The task is to find which of 12 crystals with the cubic perovskite structure has an elastic constant C11 of 372.38 GPa, within 10.00 GPa. We shall calculate the elastic constant C11 with r2SCAN in VASP, taking one candidate after another.

From earlier calculations we already know the volume per atom of each candidate:

```
candidate,volume per atom (Å³)
TlBiO3,15.455
RbCdBr3,33.436
BaCrO3,12.054
CsGeBr3,33.849
SrTiO3,11.985
YCuO3,10.538
RbMnF3,15.160
SrZrO3,14.297
RbPbBr3,41.417
GaBiO3,11.511
SrMoO3,12.582
NaSbO3,11.877
```

For crystals with the cubic perovskite structure, earlier results suggest that the elastic constant C11 is mostly lower where the volume per atom is larger. This is our guide in choosing the next candidate. First, BaCrO3: the calculation gives 230.66 GPa. Too low. Following the rule of thumb, we move to a smaller volume per atom and try YCuO3 (10.538 Å³), which gives 381.39 GPa. This is within the tolerance, so this crystal is the one we were looking for.